Which of 10 crystals of space group C2/m has a shear modulus of 25 GPa, within 6 GPa? The shear modulus is calculated for one candidate at a time. The calculations use PET-MAD-S 1.6 in UPET.

Each candidate's volume per atom comes from an earlier calculation. The table gathers these values.

\begin{tabular}{lr}
\hline
candidate & volume per atom (Å³) \\
\hline
VWSi4 & 12.850 \\
Y6ScInN8 & 14.031 \\
TaWSi4 & 13.816 \\
Hf4CdPd & 20.369 \\
TiZnTl2S4 & 22.061 \\
YSc5N6 & 11.854 \\
GeSnBi2Sb2Te8 & 31.645 \\
NbWSi4 & 13.898 \\
Pb4TeSe2S & 30.166 \\
Zr2HfTiN4 & 11.418 \\
\hline
\end{tabular}

Earlier results cover crystals of space group C2/m. In them, the shear modulus is mostly lower where the volume per atom is larger. This helps decide which candidate to try.

1. The first candidate is YSc5N6. Its shear modulus comes out at 155 GPa.
2. This lies above the target. A larger volume per atom should help. Pb4TeSe2S is taken next, with a volume per atom of 30.166 Å³. The result is 22 GPa.

This is the crystal we were looking for.